**Target bulk modulus among crystals of space group Immm**

Which of 14 crystals of space group Immm has a bulk modulus of 124.7 GPa, within 6.0 GPa? Candidates are calculated one at a time with rigid-ion Morse in LAMMPS 22 Jul 2025.

Earlier calculations provide the mean nearest-neighbour distance for every candidate. The following table collects these values.

```
candidate    mean nearest-neighbour distance (Å)
Ti2SiGeO8                                 1.8675
Mg2NiO3                                   2.1053
Mg4ZnO5                                   2.1056
TiSi2GeO8                                 1.8381
SrZn2O3                                   2.1009
SiGe3Sn4O16                               1.8932
Si3GeO8                                   1.8241
SiGeSn6O16                                1.9438
Zr2GeSnO8                                 1.9692
ZrTiGe2O8                                 1.9135
TiSiSn2O8                                 1.8922
Ca2ZnO3                                   2.2341
Mg4CoO5                                   2.1199
BaSr4O5                                   2.5707
```

Among crystals of space group Immm, a larger mean nearest-neighbour distance mostly goes with a lower bulk modulus. This is known from earlier results. We use it to choose the next candidate.

1. For Mg2NiO3, the first candidate, the bulk modulus is 176.1 GPa.
2. The value lies above the target. The next choice is Ca2ZnO3, with a larger mean nearest-neighbour distance of 2.2341 Å. It gives 128.2 GPa.

This crystal is the one that was sought. Its value matches the target of 124.7 GPa within the tolerance.